The question was which of 11 crystals that contain lutetium had a Debye temperature of 527.1 K, within 6.0 K. The Debye temperature was calculated for one candidate at a time with MACE-MPA-0+D3(BJ) in MACE.

Values of the volume per atom for all candidates came from earlier calculations and are shown below.

| candidate | structure | volume per atom (Å³) |
|---|---|---|
| Lu2AlGaIn2N6 | Pm | 11.37 |
| LuYSi2O7 | C2 | 12.84 |
| LuGaO3 | R32 | 11.61 |
| LuAlGa2O6 | R3 | 10.21 |
| LaLuTa2O8 | C2 | 12.74 |
| LuAl2GaO6 | Cm | 11.20 |
| LuYO3 | P2_1/m | 13.01 |
| LaLu5Sc2O12 | Cm | 13.18 |
| LuGa3O6 | Cm | 11.79 |
| LuAl2InO6 | Cm | 12.09 |
| Lu2ScGaO6 | P-6m2 | 12.44 |

Earlier results for crystals that contain lutetium showed that those with a larger volume per atom mostly had a lower Debye temperature, and this guided the choice of candidates.

The search began with LuGa3O6, which gave 424.4 K.

To bring the value up, the search moved to a smaller volume per atom: LuAlGa2O6, with 10.21 Å³, gave 529.2 K.

This was the crystal that had been sought, and the search ended there.